**Tuning the volume per atom of Ti3SnO8 (C2/m) by biaxial strain in the (001) plane**

For Ti3SnO8 (C2/m), the biaxial strain in the (001) plane is varied until the volume per atom is 10.482 Å³ within 0.010 Å³. All runs use LDA in VASP 6.6.1. The available settings are limited to -1.2, 0, +1.2 and +2.4 %.

Starting at +1.2 % gives 10.654 Å³. The value so far is too high. Since stretching a crystal usually gives it more volume, the next run uses 0 %, which gives 10.568 Å³. A straight line through the last two runs reaches the target at about -1.2 %. The nearest available setting, -1.2 %, gives 10.475 Å³. This meets the target within the tolerance. The search ends after three runs.